For MgSiAsP (R3m), a strain normal to the plane of 0.97 % is wanted, with a tolerance of 0.20 %. The biaxial strain in the (0001) plane is changed from run to run, and the strain normal to the plane is calculated each time with PBEsol in VASP 6.6.1. It should be kept in mind that runs are possible at -3, -1.5, +1.5 and +3 % and at no other settings.

The search is started at -3 %, where 1.80 % is obtained.

So far the result is too high. It is known that a crystal that is stretched in a plane usually gets thinner across it. Accordingly, -1.5 % is tried next, and 0.87 % is obtained.

The difference from the target, 0.97 %, is now within the tolerance, so the search can be ended.